To find the biaxial strain in the (110) plane at which Sn (I4_1/amd) has a density of 7.243 g/cm³ (within 0.007 g/cm³), calculations were run with PBEsol using VASP 6.6.1. The settings covered by the runs are -0.5, 0, +0.5 and +1 %. No other settings can be checked with this data.

The first run, at 0 %, gives 7.337 g/cm³. We know that stretching a crystal usually lowers its density. With the value so far too high, the next run is placed at +1 %. It gives 7.247 g/cm³. This meets the target of 7.243 g/cm³ within the tolerance. The search took two runs in total.